The minimum direct gap across crystals of space group Amm2: finding a match

Which of 10 crystals of space group Amm2 has a minimum direct gap of 4.60 eV, give or take 0.10 eV? To answer this, we calculate the minimum direct gap of one candidate after another, using r2SCANh in VASP. All calculations start from structures that were relaxed with PBE in a previous step.

Below you find the mean atomic mass of each candidate, taken as known before the search starts.

\begin{tabular}{lr}
\hline
candidate & mean atomic mass (u) \\
\hline
AlIn3SbP3 & 73.3 \\
In4AsP3 & 78.4 \\
ZrHf2TiO8 & 52.0 \\
ZrHf2SiO8 & 50.4 \\
ZrHf2GeO8 & 54.1 \\
Ca2HfSnO6 & 47.3 \\
Ca2TiSnO6 & 34.3 \\
GeSnO3 & 47.9 \\
Al4SbAs2P & 51.3 \\
TiGeO3 & 33.7 \\
\hline
\end{tabular}

Among crystals of space group Amm2, earlier results show that the minimum direct gap is mostly smaller when the mean atomic mass is higher, which gives us a sensible order in which to test the candidates. As a first candidate we take GeSnO3, which gives 3.55 eV. Since we are below the target, the next candidate should have a lower mean atomic mass. We choose Ca2TiSnO6, whose mean atomic mass is 34.3 u, and get 4.61 eV. The search among the crystals is complete, since this one meets the target of 4.60 eV.